### Adjusting the biaxial strain in the (0001) plane to bring HfSe2 (CdI2 type) to a target maximum zone-centre phonon frequency without LO shift

HfSe2 (CdI2 type): which biaxial strain in the (0001) plane gives a maximum zone-centre phonon frequency without LO shift of 208.7 cm⁻¹, to within 0.7 cm⁻¹? Calculations with SevenNet-0+D3(BJ) in SevenNet 0.13.0 should answer this. Only -1.5, -0.75, 0, +0.75 and +1.5 % can be run, and nothing else is available.

Starting at 0 % gives 204.5 cm⁻¹. The value is too low, but a single run gives no direction. Tried +1.5 % next and got 199.7 cm⁻¹.

The last two runs, joined by a straight line, meet the target at roughly -1.31 %. Using -1.5 %, the nearest available, gives 212.8 cm⁻¹. From a linear estimate the target lies at about -0.56 %. The run at -0.75 %, as near as is available, gives 208.5 cm⁻¹. Inside the tolerance, so search finished. Total: four runs.